I want the biaxial strain in the (001) plane at which MgCr4O8 (F-43m) has a strain normal to the plane of 0.6 %, to within 0.1 %. The runs are PET-OMat-S calculations in UPET 0.3.1. I can only run the calculations at -1, -0.5, +0.5 and +1 %.

I start at +0.5 %, which gives -0.6 %. A crystal that is stretched in a plane usually gets thinner across it. With the current value too low, that points me to -1 %, and the run there gives 1.2 %. A straight line through the last two runs reaches the target at about -0.50 %. The nearest available setting is -0.5 %, which gives 0.6 %. That is inside the tolerance, and I need no further runs.